Search over pressure for a target density in Zr4In2BO (P-3m1)

The question is at which pressure the density of Zr4In2BO (P-3m1) reaches 7.34 g/cm³, within 0.02 g/cm³. Calculations with PBEsol in the unnamed plane-wave code answer it. Runs are available only at 0, 2, 4, 6 and 8 GPa.

Run one is at 2 GPa and gives 7.22 g/cm³. So far the result is too low. Because pressure raises the density, the search moved to 6 GPa. That run gave 7.44 g/cm³. A straight line through the last two runs reaches the target at about 4.2 GPa. The nearest available setting is 4 GPa. It gives 7.33 g/cm³. The search finished after three runs. The last result is within the tolerance.

The runs are summarized in the table below. They appear in the order in which they were carried out.

```
pressure (GPa)	density (g/cm³)
2	7.22
6	7.44
4	7.33
```